### Matching a target density within a set of crystals of the Cu3Au type

Goal: a density of 10.08 g/cm³, within 0.20 g/cm³. Candidates: 10 crystals of the Cu3Au type. Method: PBE in VASP 6.6.1, one candidate per run.

Known in advance: the mean atomic mass of each candidate. Here it is:

\begin{tabular}{lr}
\hline
candidate & mean atomic mass (u) \\
\hline
Ga3S & 60.3 \\
CaTa3 & 145.7 \\
VMo3 & 84.7 \\
Cr3Cd & 67.1 \\
Ag3Cl & 89.8 \\
Si3Sb & 51.5 \\
Be3B & 9.5 \\
CuI3 & 111.1 \\
Mo3Si & 79.0 \\
CsCo3 & 77.4 \\
\hline
\end{tabular}

Among crystals of the Cu3Au type, earlier results link mean atomic mass and density: those with a higher mean atomic mass mostly have a higher density. This helps us pick. The first candidate is Si3Sb. Its density comes out at 4.55 g/cm³. Too low. We move to a higher mean atomic mass and pick CuI3, whose mean atomic mass is 111.1 u. This gives 5.67 g/cm³. Since the result is too low, we choose a crystal with a higher mean atomic mass. This is CaTa3, at 145.7 u. Its result is 11.74 g/cm³. The search ends here without a match. The results so far and the search rule place the wanted mean atomic mass between 111.1 u and 145.7 u. No untried candidate falls in that range. The closest result is that of CaTa3, at 11.74 g/cm³.